## Biaxial strain in the (001) plane as a control on the density of NbMo2CN2 (Pm)

For NbMo2CN2 (Pm), the question is which biaxial strain in the (001) plane yields a density of 8.36 g/cm³ within 0.02 g/cm³. Calculations with PET-MAD-S 1.6, carried out in UPET 0.3.1, provide the answer. Calculations are available only at the following settings: -3.6, -2.4, -1.2 and 0 %.

A first calculation at 0 % gives a value of 8.05 g/cm³. The current value is too low, and the physics offers a clear guide here: stretching a crystal usually lowers its density. Following this, the search turns to -2.4 %, where the value is 8.26 g/cm³. The last two runs, joined by a straight line, point to roughly -3.5 %. At -3.6 %, the closest setting available, the value is 8.37 g/cm³. That result is close enough to the target, so no further runs are needed. In total the search took three runs.